We require the biaxial strain in the (001) plane that brings the strain normal to the plane of TiWSi4 (F222) to 0.7 % (tolerance 0.1 %). Runs were made with GPAW at the PBEsol level. For this study, calculations are possible at -1.6, -0.8, +0.8 and +1.6 % and at no other setting.

A first calculation at -0.8 % yields 0.5 %. The result stands too low, and a crystal that is stretched in a plane usually gets thinner across it. On that basis -1.6 % is chosen next and gives 1.0 %. The bracketing settings -1.6 % and -0.8 % are neighbours, and neither brings the result within tolerance of the target, which is 0.7 %. Of the two, -0.8 % is closer, at 0.5 %. A linear fit between them meets the target at approximately -1.12 %.